### Finding the biaxial strain in the (10-10) plane at which Co2PdSi6 (P-3m1) reaches a target volume per atom

This section seeks the biaxial strain in the (10-10) plane that brings the volume per atom of Co2PdSi6 (P-3m1) to 13.172 Å³, within 0.020 Å³. The calculations are done with LDA in VASP 6.6.1. Within this work, runs are possible at -4.5, -3, -1.5 and 0 % and at no other settings.

With -3 % as the first setting, the result is 13.037 Å³. It is known that stretching a crystal usually gives it more volume. With the present value too low, the next run therefore uses 0 %, which yields 13.306 Å³. A straight line through the last two runs reaches the target at about -1.5 %. The nearest available setting is -1.5 %, and it gives 13.162 Å³. This is within the tolerance, so the search ends here.